### Searching among crystals of space group Cm for a particular density

I had 12 crystals of space group Cm and wanted one with a density of 4.141 g/cm³, give or take 0.300 g/cm³. Using PET-OMat-S in UPET, I calculated the density for one candidate after another. I started from the known mean atomic mass of each candidate:

<table>
<tr><th>candidate</th><th>mean atomic mass (u)</th></tr>
<tr><td>YZr2Al3Ni3</td><td>58.7</td></tr>
<tr><td>Co2RhIr</td><td>103.2</td></tr>
<tr><td>Ta2Nb2Sb3As4P</td><td>103.6</td></tr>
<tr><td>Ga4AsP3</td><td>55.8</td></tr>
<tr><td>AlGa3SbAs3</td><td>72.8</td></tr>
<tr><td>Ge6SnTe6Se</td><td>99.9</td></tr>
<tr><td>Si3Ge13</td><td>64.3</td></tr>
<tr><td>ScAl3N4</td><td>22.7</td></tr>
<tr><td>TiTaSiGe</td><td>82.4</td></tr>
<tr><td>Si3GeSn</td><td>55.1</td></tr>
<tr><td>GePb3C2</td><td>119.7</td></tr>
<tr><td>Co3Ni3Pd4</td><td>77.9</td></tr>
</table>

In earlier results for crystals of space group Cm, a higher mean atomic mass is mostly paired with a higher density. I used that pattern to decide which candidate to try.

I started with TiTaSiGe, which gives 8.472 g/cm³. That is too high, so next comes a crystal with a lower mean atomic mass: Si3GeSn, with 55.1 u. It gives 3.850 g/cm³. That meets the target of 4.141 g/cm³, so this crystal is the one.